# HfSnS4 (single layer): steering its minimum direct gap with the strain along a shortest lattice vector under uniaxial stress

The task is to find the strain along a shortest lattice vector under uniaxial stress at which HfSnS4 (single layer) has a minimum direct gap of 0.97 eV, within 0.01 eV. Calculations with PBEsol, run in Quantum ESPRESSO 7.5, provide the answer. The available runs cover 0, +1.5, +3 and +4.5 % and nothing in between.

Starting from +3 %, the calculation gives 0.79 eV.

To see which way the value moves after a first result that is too low, we add a run at +4.5 % and obtain 0.66 eV.

Drawing a straight line through the last two points puts the target near +0.9 %. The closest setting we can use is +1.5 %, and it yields 0.92 eV.

The value moved toward the target without reaching it. Going further on, to 0 %, gives 0.96 eV.

With the target reached within the tolerance, no further runs are needed. In total the search took four runs.